Search among 12 crystals of three elements for an effective hole mass of 0.48 mₑ, tolerance 0.10 mₑ. Method: r2SCAN+D3(BJ) in GPAW, one candidate per run. The input structures had already been relaxed using PBE.

From earlier calculations, the band gap of every candidate is known. It is listed below.

| candidate | structure | band gap (eV) |
|---|---|---|
| Al3As2P | P3m1 | 1.743 |
| Mg4TeSe3 | P-43m | 2.674 |
| CsCu3S2 | P-3m1 | 1.879 |
| GaInP2 | P3m1 | 0.998 |
| ZnGeCl6 | R-3 | 1.742 |
| Na3PS4 | P-42_1c | 2.650 |
| GaBiO3 | R-3c | 2.792 |
| Al2AsP | P3m1 | 1.963 |
| Al2CS | R3m | 1.264 |
| NaAsF4 | R-3m | 4.201 |
| GaP3O9 | Cc | 5.548 |
| K6HgTe4 | P6_3mc | 1.672 |

In earlier results for crystals of three elements, band gap and effective hole mass mostly rise together. A larger band gap points to a larger effective hole mass. The next candidate is picked on that basis.

Start: NaAsF4, with an effective hole mass of 3.42 mₑ. Above target. Next candidate: Al2CS, whose band gap is smaller at 1.264 eV. Result: 0.50 mₑ. The target was 0.48 mₑ. This crystal meets it, so the search stops.